The question is at which strain along [1-100] under uniaxial stress the uniaxial stress of InGe2SbTe5 (P3m1) reaches 0.88 GPa, to within 0.10 GPa. We answer it by calculation with rVV10 in the unnamed code. We should keep in mind that runs can only be made at the following settings: -3, -1.5, +1.5 and +3 %.

A first run at -1.5 % yields -0.59 GPa. The value so far is too low. Since more stretching needs more tensile stress, the next setting should lie on the side this indicates, and so we take +3 %, which gives 1.21 GPa.

A straight line through the last two runs reaches the target at about +2.2 %. The nearest available setting is +1.5 %, and it gives 0.61 GPa. So the search stops short. The results for +1.5 % and +3 %, which are adjacent settings, bracket the target of 0.88 GPa, but neither is close enough. Of the two, +1.5 % comes nearer, at 0.61 GPa. Drawing a straight line between them, the target would be reached at about +2.2 %.